Which of 10 crystals of four elements has a minimum direct gap of 1.903 eV, within 0.200 eV? To find out, we calculate the minimum direct gap with G0W0@PBEsol in VASP, one candidate at a time. The structures themselves come from an earlier relaxation with LDA, not from the method used for the properties.

For each candidate we already know the mean atomic mass, as the following table shows.

| candidate | mean atomic mass (u) |
|---|---|
| ZrHf2TiS8 (P-42m) | 62.71 |
| AlCuC2O6 (R-3) | 21.05 |
| BaCdPF (P4/nmm) | 74.93 |
| Zr2HfTiO8 (P1) | 44.73 |
| Ca2TaAlO6 (I4/m) | 38.41 |
| RbKH4N2 (Pm) | 19.58 |
| YAlGa2N4 (P2/m) | 38.92 |
| Al2GaInP4 (Pm) | 45.30 |
| AlGa2InS6 (R3) | 47.36 |
| MgHf2ZnO6 (R3) | 54.27 |

Our choice was guided by earlier results for crystals of four elements, which show that those with a higher mean atomic mass mostly have a smaller minimum direct gap. First we calculate RbKH4N2, which gives 4.574 eV. Since we are above the target, we look for a higher mean atomic mass. For Zr2HfTiO8 it is 44.73 u, and the result is 4.779 eV. The result for Zr2HfTiO8 moved away from the target, against the rule of thumb. So the mean atomic mass is not all that counts, and we continue the search. We need to bring the value down, so the next crystal should have a higher mean atomic mass. We pick BaCdPF (74.93 u) and get 1.863 eV. This crystal is therefore the one we set out to find, with 1.903 eV as the target, and no further candidates needed checking.